This search goes through 11 crystals of space group Cc, calculating the band gap of each in turn with HSE06 in VASP 6.6.1, until one reaches 3.0 eV within 0.1 eV. Each candidate's formation energy, known from earlier calculations, is shown in the table.

| candidate | formation energy (eV/atom) |
|---|---|
| Li2SnTe3 | −0.683 |
| Ga2Se3 | −0.703 |
| Ba2SO | −2.330 |
| Ag2HgSnTe3S | −0.246 |
| GaInS3 | −0.701 |
| Al2TeSeS | −0.940 |
| AlGaTeS2 | −0.838 |
| Ga2S3 | −0.772 |
| In2S3 | −0.650 |
| Ga2Te3 | −0.420 |
| Ga2TeSeS | −0.653 |

Among crystals of space group Cc, earlier results show that a higher formation energy mostly goes with a smaller band gap, and the choice follows this.

For Ba2SO, the first candidate, the band gap is 3.7 eV. Too high. Turning to a higher formation energy, the next candidate is Al2TeSeS (−0.940 eV/atom), which gives 3.5 eV. Above target, so the search moves to a higher formation energy: Ga2TeSeS at −0.653 eV/atom gives 2.8 eV. From the last two results, a straight line points to a formation energy near −0.735 eV/atom. Running Ga2Se3, at −0.703 eV/atom, gives 2.1 eV. The result for Ga2Se3 moved away from the target, against the rule of thumb, so formation energy is not all that counts. The search goes on. Since the result falls short of the target, AlGaTeS2 follows, with a lower formation energy of −0.838 eV/atom, and yields 3.0 eV. This is the crystal that was looked for. It meets 3.0 eV, and the search needed five runs.